### Search for the share of S replaced by Se that gives MoS2 (single layer) a target mean nearest-neighbour distance

At which share of S replaced by Se does MoS2 (single layer) have a mean nearest-neighbour distance of 2.439 Å? A deviation of up to 0.007 Å is accepted. The search uses PBE calculations run in CP2K. No runs can be made at settings other than 0, 25, 50, 75 and 100 %.

The first run is made at 0 %. It gives 2.424 Å.

The first run used a setting at one end of the range. Its result was too low. Only settings on one side now remain. The next run uses 25 %. It gives 2.443 Å.

This matches the target of 2.439 Å closely enough. The search ends.

By interpolation, the setting for exactly 2.439 Å is about 19.7 %.